The question is which of 12 crystals that contain strontium reaches a Young's modulus of 200.27 GPa, to within 7.00 GPa. Each candidate is calculated separately with MACE-MPA-0, using MACE. Each candidate's formation energy is known from earlier calculations. The values are:

```
candidate            formation energy (eV/atom)
BaSrLi8B4O12 (Cmmm)                     -2.5376
SrTi2PbO6 (Amm2)                        -2.8881
Sr2RuSnO6 (C2/m)                        -2.1053
BaSrCuTeO2 (P4mm)                       -1.8032
Sr3Nb2SnO9 (P4/mmm)                     -2.7152
Sr3Ca5 (I4/mmm)                          0.0169
SrTiAl2O6 (P4/mmm)                      -2.7473
SrZn2AsP (P3m1)                         -0.6794
BaSr2Nb3O9 (P-3m1)                      -2.9117
Ba2SrZr3O9 (Pmm2)                       -3.3720
BaSr3I4O2 (Cm)                          -2.3163
SrCd2As2 (P-3m1)                        -0.6369
```

The choice is guided by earlier results for crystals that contain strontium. In these, the crystals with a higher formation energy mostly have a lower Young's modulus.

The first candidate is BaSrCuTeO2. Its Young's modulus comes out as 80.77 GPa. This is too low, so the next candidate should have a lower formation energy. We take Ba2SrZr3O9, whose formation energy is -3.3720 eV/atom. It gives 199.97 GPa. The result lies within the tolerance around the target, which makes this crystal the answer to the search.